At what biaxial strain in the (010) plane does the volume per atom of TiTaWMo (Cmm2) come to 15.91 Å³, within 0.02 Å³? The runs below, done with LDA in VASP, answer this. Keep in mind that we can run it at -1.6, -0.8, 0, +0.8 and +1.6 %, and at no other setting.

The first run, at -1.6 %, gave 15.46 Å³. Up to now the value is too low. It is known that stretching a crystal usually gives it more volume. Following that, the search moves on to 0 %, where the result is 15.67 Å³. A straight line through the last two runs reaches the target at about +1.83 %. The nearest setting available is +1.6 %, which gave 15.91 Å³. With 15.91 Å³ at +1.6 %, the target is met. In all, this took three runs.